### Search for a target ionisation energy among films that contain sulfur

For 14 films that contain sulfur, the question is which one reaches an ionisation energy of 5.52 eV within 0.10 eV. One candidate after another is calculated with HSE06@PBE, using GPAW. The crystal structures were relaxed beforehand with PBE. Each candidate's band gap, from earlier calculations, appears in the table below.

| candidate | crystal structure | film | band gap (eV) |
|---|---|---|---|
| MgS(001) | rock salt | 15.7 Å | 3.8 |
| Na3AsS4(001) | P-42_1c | 10.8 Å | 2.9 |
| CsRbGa2S4(100) | C2 | 17.7 Å | 3.6 |
| Ga2CS(11-20) | R3m | 5.3 Å | 1.3 |
| NaBiSeS(11-20) | R3m | 4.1 Å | 2.9 |
| KYS2(11-20) | R-3m | 8.1 Å | 3.7 |
| RbKS(111) | – | 9 Å, K at the surface | 2.8 |
| CaBe2CS(11-20) | P3m1 | 6.9 Å | 2.7 |
| KSbS2(001) | C2/c | 8.9 Å | 2.2 |
| SnPbTeS(11-20) | R3m | 6.6 Å | 0.8 |
| Zn3Be3Se2S4(010) | Cm | 16.8 Å | 3.7 |
| Mg3Si3S2O7(001) | – | 7 Å, S at the surface | 2.9 |
| Zn3TeSeS(010) | Cm | 4.1 Å | 3.5 |
| NaS2(110) | I-42d | 3.4 Å | 3.4 |

For films that contain sulfur, earlier results indicate that the ionisation energy is mostly higher where the band gap is larger. This trend guides the choice. The first candidate is Zn3TeSeS(010), with a calculated ionisation energy of 6.45 eV. The value is above the target. Moving to a smaller band gap, the search turns to CaBe2CS(11-20) (2.7 eV), which gives 3.99 eV. A linear estimate puts the target at a band gap of about 3.2 eV. Of the remaining crystals, NaS2(110) is nearest, at 3.4 eV, and it yields 5.95 eV. A smaller band gap is needed after this high result, and NaBiSeS(11-20), at 2.9 eV, is calculated next, giving 5.48 eV. That crystal meets the target of 5.52 eV, and the search stops here.